Finding the shear strain between [110] and [001] that gives Y3SiBrN4 (P-43m) a desired mean nearest-neighbour distance

This section seeks the shear strain between [110] and [001] at which Y3SiBrN4 (P-43m) attains a mean nearest-neighbour distance of 2.1123 Å, to within 0.0020 Å, using PBE as implemented in VASP 6.6.1. Calculations are available only at 0, +1.5, +3 and +4.5 %, so the answer can be given only in terms of these settings.

The first run, at 0 %, gives 2.1259 Å. The opening run used a setting at the limit of the range, and its value turned out to be too high. This left only one side of the range open, so the search moved on to +3 %, where the value was 2.1092 Å. The results at 0 % and +3 % bracket the target, and the next run accordingly uses +1.5 %, which lies between them. It yields 2.1174 Å. At this point the search stops without success. The results for +1.5 % and +3 % enclose the target of 2.1123 Å, yet these neighbouring settings both miss the tolerance. Of the two, +3 % comes closest with 2.1092 Å, and a linear estimate between them puts the target at approximately +2.4 %.